The search covers 11 crystals of three elements. For each candidate, VASP calculates the maximum zone-centre phonon frequency without LO shift with RPBE. The target is 509.14 cm⁻¹, with a tolerance of 20.00 cm⁻¹.

Earlier calculations give the mean nearest-neighbour distance for every candidate. They are listed below.

\begin{tabular}{lrr}
\hline
candidate & structure & mean nearest-neighbour distance (Å) \\
\hline
GaAlAs2 & P-4m2 & 2.504 \\
VGaC2 & P6\_3mc & 1.935 \\
BaHCl & P4/nmm & 2.924 \\
Al3NiN & Pm-3m & 2.134 \\
Al2SbP & R3m & 2.484 \\
Sc2TeO2 & I4/mmm & 2.369 \\
Al3As2P & I-4m2 & 2.455 \\
Ge2SnO6 & C222 & 1.783 \\
Sc2SO2 & I4/mmm & 2.292 \\
GaAgSi & half-Heusler & 2.675 \\
HfTa3C4 & Pm-3m & 2.268 \\
\hline
\end{tabular}

Earlier results cover crystals of three elements. They show that a larger mean nearest-neighbour distance mostly comes with a lower maximum zone-centre phonon frequency without LO shift. The workflow uses this to pick candidates.

The search begins with GaAgSi, which gives a maximum zone-centre phonon frequency without LO shift of 197.36 cm⁻¹.

The value falls short of the target. A crystal with a smaller mean nearest-neighbour distance is chosen next: HfTa3C4, at 2.268 Å. It gives 637.67 cm⁻¹.

The linear estimate through the last two points is a mean nearest-neighbour distance of about 2.387 Å. No remaining candidate matches it exactly. Sc2TeO2 is nearest, at 2.369 Å, and gives 521.80 cm⁻¹.

Its result matches the target of 509.14 cm⁻¹ within the tolerance. This crystal is the one sought.